# Finding the pressure that gives CsLaCl4 (R-3m) a chosen density

For CsLaCl4 (R-3m), which pressure gives a density of 4.11 g/cm³, within 0.03 g/cm³? We answer this with calculations in SIESTA 5.4.2, using WC. A run may be requested at 0, 1.5, 3, 4.5 and 6 GPa, but not at any other setting.

At 0 GPa, the starting point, the result is 3.51 g/cm³. The current value is too low. It is known that pressure raises the density, so the appropriate next step is 1.5 GPa, for which the value is 3.70 g/cm³.

The last two points, joined by a straight line, reach the target at about 4.7 GPa. The closest available setting, 4.5 GPa, gives 4.00 g/cm³. From the last two runs, a linear estimate places the target near 5.6 GPa. The run at 6 GPa, the nearest available, yields 4.12 g/cm³. The value lies inside the tolerance, so the search finishes with four runs.